# Which value of the biaxial strain in the (0001) plane gives ZrN (NiAs type) the wanted volume per atom

The aim was a volume per atom of 12.54 Å³ for ZrN (NiAs type), within 0.06 Å³, by varying the biaxial strain in the (0001) plane. Calculations used PET-MAD-S 1.6 in UPET. Only -3, -1.5, 0, +1.5 and +3 % are available as settings for the runs.

At 0 %, the result is 12.02 Å³. The current result is too low. Because stretching a crystal usually gives it more volume, the search moved to +3 %, which gave 12.57 Å³.

This is within the tolerance, and the search ends. The exact value of 12.54 Å³ corresponds to about +2.84 %, interpolated between the runs.